Which of 12 crystals that contain tungsten has a band gap of 1.37 eV, within 0.06 eV? Calculations with LDA+U in VASP 6.6.1 are run for one candidate at a time.

Earlier calculations give the volume per atom of each candidate. The values are listed below.

```
candidate  structure  volume per atom (Å³)
W2MoO9          Cmmm                  14.8
YbWSnO6         P4mm                  13.0
HfWO5           I4mm                  18.9
YbTiWO6         P4mm                  12.3
TiWO5           I4mm                  17.4
WSiO5           I4mm                  14.6
WSnO5           I4mm                  18.4
WO2         P4_2/mnm                  10.8
Cu2WSe2S2       Fmm2                  21.0
WMo2O9          Cmmm                  14.7
WTeO6           P4mm                  13.4
WO3           P6/mmm                  14.9
```

The choice among candidates rests on a trend seen earlier for crystals that contain tungsten. There, a larger band gap mostly accompanies a larger volume per atom.

For the first candidate, WO3, the band gap is 0.47 eV.

Too low a value calls for a larger volume per atom. The candidate HfWO5, with 18.9 Å³, is calculated next and gives 1.36 eV.

This crystal meets the target of 1.37 eV within the tolerance. Two runs were needed in total.